Zn2SeS (P3m1): the biaxial strain in the (0001) plane is sought at which the phonon-limited electron mobility at 300 K normal to the strained plane equals 501.6 cm²/(V s) within 3.0 cm²/(V s). Runs use PBEsol in Quantum ESPRESSO. For the mobility, the bands were fitted to HSE06 in VASP, and the electron–phonon couplings come from a GGA in Quantum ESPRESSO. The available settings are limited to -1.5, -1, -0.5 and 0 %.

The first run, at -0.5 %, gives 520.5 cm²/(V s). The result exceeds the target, but one point does not fix the direction. Second run at -1.5 %: 558.0 cm²/(V s). A straight line through the last two runs reaches the target at about 0.00 %. The nearest available setting, 0 %, gives 501.5 cm²/(V s). The result lies within tolerance. Total: three runs.